# Finding the pressure at which GeTe (R3m) reaches a chosen lattice parameter c

The task in this exercise is to find the pressure that brings the lattice parameter c of GeTe (R3m) to 10.14 Å, to within 0.03 Å, using SCAN as implemented in VASP. Calculations are available only at the following settings: 0, 1.5, 3, 4.5 and 6 GPa.

A first calculation at 0 GPa returns 10.57 Å. So far the result is too high. We know that pressure usually shortens the lattice parameters. Following that, the next run uses 3 GPa and yields 10.26 Å. A straight line through the last two runs reaches the target at about 4.2 GPa. The nearest available setting is 4.5 GPa, which gives 10.15 Å. Since this result is within the tolerance of the target, no further run is needed.